Using PBEsol in VASP 6.6.1, we look for the pressure at which the band gap of ZrO2 (P4_2/nmc) equals 3.970 eV to within 0.003 eV. Keep in mind that calculations can be run only at 0, 5, 10, 15 and 20 GPa, so the answer has to be one of these settings.

A first run at 0 GPa yields 3.978 eV.

Because the first run already sat at the end of the range and came out too high, every remaining setting lies on one side of it. We therefore continued with 10 GPa and obtained 3.938 eV.

The runs at 0 GPa and 10 GPa fall on either side of the target. We therefore run at 5 GPa, between them, and get 3.971 eV.

This is within the tolerance, so the search ends here.

If we interpolate between the runs, the setting for exactly 3.970 eV comes out at about 5.15 GPa.